Finding the biaxial strain in the (001) plane that gives Ba4SrZr5O15 (Cmmm) a chosen mean nearest-neighbour distance

Task: find the biaxial strain in the (001) plane that brings the mean nearest-neighbour distance of Ba4SrZr5O15 (Cmmm) to 2.276 Å. The result may deviate by 0.001 Å. We compute with PET-MAD-S 1.6 in UPET. The search is limited to the settings 0, +0.75, +1.5 and +2.25 %.

At +0.75 %, the first run yields 2.270 Å. The value so far is too low. We know that stretching a crystal usually moves its atoms apart. The next setting is therefore +2.25 %. It gives 2.281 Å.

From the last two runs, a straight line gives about +1.57 %. We take +1.5 %, the nearest setting. It returns 2.276 Å. The result is close enough to 2.276 Å. No further run is needed.